Which of 13 crystals of space group F-43m that contain oxygen has a density of 3.196 g/cm³, within 0.200 g/cm³? I calculate the density candidate by candidate with PBE in the unnamed plane-wave code.

Known beforehand is the mean atomic mass of each candidate, as listed here:

| candidate | mean atomic mass (u) |
|---|---|
| SrLaAgTeO6 | 55.8 |
| BaNaHfBiO6 | 64.4 |
| BaLiBiTeO6 | 57.7 |
| BeSO4 | 17.5 |
| BaSrHfRuO6 | 60.1 |
| CsLiMoO4 | 42.8 |
| BaSrZrHfO6 | 59.1 |
| CaLaAgTeO6 | 51.0 |
| BaSrHfPbO6 | 70.7 |
| ZnSO4 | 26.9 |
| LaAgPbTeO6 | 67.8 |
| BaLaAgTeO6 | 60.8 |
| Ag8SO3 | 78.6 |

For crystals of space group F-43m that contain oxygen, earlier results show the mean atomic mass and the density mostly rising together: a higher mean atomic mass, a higher density. I choose the candidates with this in mind.

I start with SrLaAgTeO6. Its density comes out as 6.324 g/cm³. The value is above the target. I move to ZnSO4, whose mean atomic mass is lower (26.9 u), and obtain 2.199 g/cm³. Since the result falls short of the target, I choose CsLiMoO4, with a higher mean atomic mass of 42.8 u. It yields 3.218 g/cm³. With this crystal the target is met, and I end the search after three runs.